**Screening films that contain sulfur by electron affinity**

Which of 12 films that contain sulfur has an electron affinity of 3.02 eV, to within 0.07 eV? We calculate the electron affinity one candidate at a time with HSEsol in VASP. The crystal structures were relaxed beforehand with PBE. For each candidate the band gap is already known from earlier calculations:

| candidate | crystal structure | film | band gap (eV) |
|---|---|---|---|
| SnPbTeS(11-20) | R3m | 8.8 Å | 1.41 |
| CdHgSeS(11-20) | P3m1 | 8.6 Å | 1.93 |
| GaCuS2(110) | I-42d | 7.6 Å | 2.49 |
| Li4SiGeS6(010) | Cm | 5.9 Å | 3.47 |
| SnPb4SeS4(100) | I4mm | 6.4 Å | 0.83 |
| PdPtS2(100) | P2/m | 9.2 Å | 1.11 |
| Rh2S3(0001) | R-3c | 10.6 Å | 1.04 |
| Si5S2O8(001) | – | 9 Å, S at the surface | 4.07 |
| Zn3Se2S(10-10) | P6_3mc | 6.9 Å | 2.86 |
| Cd2SeS(11-20) | P3m1 | 4.3 Å | 3.14 |
| Al2S3(10-11) | R-3c | 5.0 Å | 2.96 |
| NaYbS2(11-20) | R-3m | 3.9 Å | 4.01 |

In earlier results for films that contain sulfur, a larger band gap usually came with a smaller electron affinity. The search makes use of this. The search begins with Rh2S3(0001). Its calculated electron affinity is 4.81 eV. The result is above the target. Next is NaYbS2(11-20), with a larger band gap of 4.01 eV, which gives 2.48 eV. A straight line through the last two results puts the target at a band gap of about 3.32 eV. Of the crystals left, Li4SiGeS6(010) comes nearest, at 3.47 eV, and gives 3.06 eV. This crystal meets the target of 3.02 eV, so the search stops after three runs.